## Locating a required minimum direct gap among crystals that contain mercury

Which of these 15 crystals that contain mercury reaches a minimum direct gap of 1.240 eV, within 0.070 eV? Candidates are calculated singly with LAK in VASP. The structures had been relaxed beforehand with a different method, PBE.

For each candidate, the mean atomic mass is given:

```
candidate          mean atomic mass (u)
HgSO4 (F-43m)                        49
Be2CdHgSe4 (P3m1)                    81
KHgBr3 (R3c)                         96
Be2CdHgS4 (P3m1)                     57
HgPb3Se4 (R-3m)                     142
MgZn3HgS5 (R3m)                      58
MgZn3HgTe5 (R3m)                    106
CdHgS2 (R3m)                         94
HgPbTeSe (R3m)                      154
Li2HgI4 (P-42m)                     103
MgHgTeSe (R3m)                      108
MgZn3HgSe5 (R3m)                     82
CdHgSeS (R3m)                       106
HgAs2O6 (P-31m)                      50
Cd3Hg3Se5S (P3m1)                   114
```

Earlier results for crystals that contain mercury show mean atomic mass and minimum direct gap mostly moving in opposite directions: a higher mean atomic mass, a smaller minimum direct gap. The next candidate is chosen accordingly.

The first candidate is Cd3Hg3Se5S, with a minimum direct gap of 0.193 eV. Since the value is too low, MgZn3HgS5 follows, its mean atomic mass being lower at 58 u. It yields 1.650 eV. By a straight line through the last two points, the target needs a mean atomic mass near 74 u. Be2CdHgSe4, with 81 u, is closest among the rest and yields 1.277 eV. This is the crystal sought, found after three runs.